Which of 9 crystals that contain boron has a longitudinal speed of sound of 8.85 km/s, within 0.10 km/s? The longitudinal speed of sound is calculated with LDA in GPAW 26.7.0, one candidate at a time. For every candidate, the mean atomic mass is already available:

| candidate | mean atomic mass (u) |
|---|---|
| TaB2 (P6/mmm) | 68 |
| BP (wurtzite) | 21 |
| InB3P4 (I-42m) | 34 |
| TiB (rock salt) | 29 |
| InBSb2 (P-4m2) | 92 |
| InBP2 (P-4m2) | 47 |
| LuB2 (P6/mmm) | 66 |
| GaBP2 (P3m1) | 36 |
| Al2BAs2P (I-4m2) | 41 |

To pick the next candidate, we use a trend seen in earlier results for crystals that contain boron: a higher mean atomic mass mostly comes with a lower longitudinal speed of sound. The search begins with InB3P4, whose longitudinal speed of sound is 8.15 km/s. Too low. A lower mean atomic mass is needed, so TiB (29 u) is next, giving 8.41 km/s. A straight line through the last two results puts the target at a mean atomic mass of about 21 u. Among the candidates left, BP comes nearest (21 u), and it gives 11.47 km/s. No untried candidate has a mean atomic mass between 21 u and 29 u, which is where the results so far and the search rule place the wanted crystal. With that, the search is over after three runs. The nearest value came from TiB: 8.41 km/s.